The task is set for Ti3SeS2 (P-6m2). At which strain along [0001] under uniaxial stress does its mean nearest-neighbour distance come to 2.505 Å, within 0.001 Å? Calculations with PET-OMat-S in UPET 0.3.1 are used to answer this. Calculations can be carried out at -1, -0.5, 0, +0.5 and +1 %, and at no other settings.

The search is started at 0 %. The result is 2.501 Å. The present value is too low. The side to search is set by a known relation: stretching a crystal usually moves its atoms apart. Accordingly +1 % is used. It yields 2.507 Å. The last two runs are joined by a straight line. It meets the target at about +0.67 %. At +0.5 %, the nearest setting, 2.504 Å is found. With this, the tolerance is met after three runs. No further runs are made.